One candidate at a time, PBEsol calculations in VASP give the refractive index of 12 crystals that contain selenium, until one reaches 2.45 within 0.03. Earlier calculations provide the band gap for the candidates as follows.

```
candidate          band gap (eV)
Sr4Te3Se (Pm-3m)           1.641
Al4SeS3 (Pm)               1.661
NaYbSe2 (R-3m)             1.765
Mg3SeS2 (P-6m2)            1.939
MgZn2Se3 (P3m1)            1.433
ZnAlInSe4 (I-4)            1.446
Mg2SeS (Pmn2_1)            2.724
K2Li2SeS (Imma)            2.821
Ca2Zn2SeS3 (P3m1)          1.437
Na2MgSe2 (P-4m2)           2.226
Sr2PtSeO6 (C2/m)           2.001
NbCu3Se4 (P-43m)           1.333
```

In crystals that contain selenium, the refractive index is mostly lower when the band gap is larger, as earlier results show. The search uses this trend to pick candidates.

1. The search starts with MgZn2Se3, which gives 2.54.
2. The result lies above the target. Next is Sr4Te3Se, whose band gap of 1.641 eV is larger, and the calculation gives 2.46.

That is within the tolerance, which ends the search with this crystal.